# Identification among crystals of space group R-3m of a crystal with a given mean nearest-neighbour distance

The aim is to identify, among 13 crystals of space group R-3m, one whose mean nearest-neighbour distance equals 2.94 Å within 0.03 Å. Each candidate is calculated separately in UPET using PET-OMat-S. Each candidate is listed below with its previously known mean atomic mass.

| candidate | mean atomic mass (u) |
|---|---|
| NiPtSi4 | 61 |
| Cd2TeS | 96 |
| Nb2Mo3 | 95 |
| In2SbP | 96 |
| Li2Co3SbO8 | 31 |
| Zr2Ta3N5 | 80 |
| CaGe2 | 62 |
| Cs4NbBiBr12 | 100 |
| Fe5Ni3Pt2 | 85 |
| Sn2TeS | 99 |
| ZrHf5N8 | 78 |
| Li5Zr2 | 31 |
| MgGeAs2 | 62 |

For crystals of space group R-3m, previous results show a tendency for the mean nearest-neighbour distance to be larger where the mean atomic mass is higher. This is used to guide the search.

1. The first candidate is Fe5Ni3Pt2, whose mean nearest-neighbour distance comes out as 2.45 Å.
2. Too low. The search turns to Cs4NbBiBr12, whose mean atomic mass of 100 u is higher, and finds 2.94 Å.

The search ends with Cs4NbBiBr12, which gives 2.94 Å and thus lies within the tolerance. In all, two runs were made.